Which of 13 crystals that contain arsenic has a maximum zone-centre phonon frequency without LO shift of 3211 cm⁻¹, within 10 cm⁻¹? The maximum zone-centre phonon frequency without LO shift is calculated with SevenNet-0 in SevenNet 0.13.0, one candidate at a time. The mean nearest-neighbour distance of the candidates, taken from earlier calculations, is listed below.

```
candidate	mean nearest-neighbour distance (Å)
Al3Sb2As (P3m1)	2.5748
AlGaSbAs (Pmm2)	2.5522
PdPtAsI (P3m1)	2.6632
Ga3InSbAs3 (Amm2)	2.5353
Zn6As3P (R-3m)	2.5051
CeNiAs (P6_3/mmc)	2.6093
KCo2SbAs (I4mm)	2.5520
MgAs2H4O8 (P-1)	1.3507
Y4As3F3 (P2/m)	2.3808
Ca2MgAsN (P4/mmm)	2.4472
Li3As (P6/mmm)	2.5373
Al3SbAsP (Imm2)	2.4661
Al4AsP3 (P-43m)	2.3964
```

Earlier results for crystals that contain arsenic show that those with a larger mean nearest-neighbour distance mostly have lower values of maximum zone-centre phonon frequency without LO shift. This guides the choice. First comes KCo2SbAs, which gives 267 cm⁻¹. That is too low, so a crystal with a smaller mean nearest-neighbour distance comes next: MgAs2H4O8, with 1.3507 Å. It gives 3206 cm⁻¹. That meets the target of 3211 cm⁻¹, and the search stops after two runs.